**Solution sheet: thickness of a film with (0001) faces and the surface energy of VSi2 (P6_422)**

For VSi2 (P6_422), the surface energy should be 2.152 J/m², within 0.002 J/m². Which thickness of a film with (0001) faces gives this? PBE calculations in VASP are used to find out. The choice of setting is limited to 4.2, 6.4, 8.5 and 10.6 Å.

First run: 10.6 Å. Result: 2.164 J/m². Run one used an end setting and came out too high. That leaves settings on one side only. Next is 6.4 Å, which gives 2.146 J/m². The results at 6.4 Å and 10.6 Å bracket the target. The next run is at 8.5 Å, which lies in between. It gives 2.151 J/m². This meets the target 2.152 J/m². No further runs are needed.